## Search among crystals of space group I4/m for a target formation energy

The aim is to identify which of 14 crystals of space group I4/m has a formation energy of −0.852 eV/atom within 0.100 eV/atom. Candidates are calculated one after another with PBE+U in VASP.

Known values of the mean atomic mass for the candidates are collected in the table below.

```
candidate    mean atomic mass (u)
EuAg8P4                     87.60
CaEu4O5                     72.79
BaLiV2F11                   30.34
Ni6PbO8                     45.82
KCr4O8                      28.85
GdIn8TlSe6                 109.63
Sr2MnRuO6                   42.72
Ca2NiAsO6                   30.98
MnRuPb2O6                   66.64
Sr2NiMoO6                   42.59
CdFe6O8                     38.36
TlNi3O4                     55.56
GdTl9Te4Se2                166.56
Ca2NiReO6                   42.11
```

The choice of candidates is guided by earlier results for crystals of space group I4/m, in which a higher mean atomic mass mostly goes with a higher formation energy.

For Sr2NiMoO6, the first candidate, the calculated formation energy is −2.523 eV/atom. This result is below the target, so a crystal with a higher mean atomic mass is taken next: GdIn8TlSe6, whose mean atomic mass is 109.63 u. It gives −0.705 eV/atom. This result is above the target, so a crystal with a lower mean atomic mass is taken next: EuAg8P4, whose mean atomic mass is 87.60 u. It gives 0.006 eV/atom. The result for EuAg8P4 moved away from the target, contrary to the rule of thumb, which shows that the mean atomic mass is not the only factor. The search is continued. A lower mean atomic mass is sought in the next candidate because the last result lies above the target. This leads to TlNi3O4, with 55.56 u, which gives −0.800 eV/atom. The search is complete after four runs: TlNi3O4 gives −0.800 eV/atom, which meets the target of −0.852 eV/atom.